**ZnO (zinc blende): finding the strain along [110] under uniaxial stress that gives a chosen volume per atom**

For ZnO (zinc blende), the volume per atom depends on the strain along [110] under uniaxial stress. Runs with rigid-ion Morse in LAMMPS 22 Jul 2025 are used to find where it equals 11.640 Å³, within 0.007 Å³. Calculations can be run only at the settings -2.4, -1.2, 0, +1.2 and +2.4 %.

At 0 %, the calculation yields 11.655 Å³.

The value so far is too high. It is known that stretching a crystal usually gives it more volume. The next setting is therefore -1.2 %, on the side this points to. It gives 11.620 Å³.

No available setting meets the target of 11.640 Å³. The two neighbouring settings -1.2 % and 0 % give results on either side of it. Both miss the tolerance. The nearest result is that of 0 %, which gives 11.655 Å³. Linear interpolation places the target at about -0.5 %.